The volume per atom was to come to 18.8 Å³, within 0.3 Å³, for one of 14 crystals of four elements. The candidates were calculated singly with SevenNet-l3i5 in SevenNet.

The table below lists the known mean atomic mass of each candidate.

```
candidate,structure,mean atomic mass (u)
CaZnSi2O6,C2/c,25.76
YAlGaN3,P2_1,37.94
RbK3Ta4O12,C2,55.93
YSc2AlN4,P2/m,32.73
Li2AlGaO4,C2/m,21.82
Mg5ZnSi2O10,C2/m,22.39
Al4TeSeS2,Pm,47.33
CoNiPt6Si8,Cm,94.55
Ca2NbSnO6,P4/mmm,38.78
Sc3GaIn2N6,C2/m,43.19
PbSbAsO6,P312,55.54
HfTi2TaO8,Cmmm,48.60
ZrHfPb2O6,Fm-3m,78.01
Cs2TaNbO6,Pmm2,63.57
```

Previous results for crystals of four elements indicated that the volume per atom mostly rose with the mean atomic mass, those with a higher mean atomic mass having a larger volume per atom. The search followed this.

The first candidate was YSc2AlN4, with a volume per atom of 11.8 Å³. Too low, so the search moved to a higher mean atomic mass, choosing Cs2TaNbO6 at 63.57 u. It gave 18.8 Å³. This was the crystal that was sought, and the search stopped after two runs.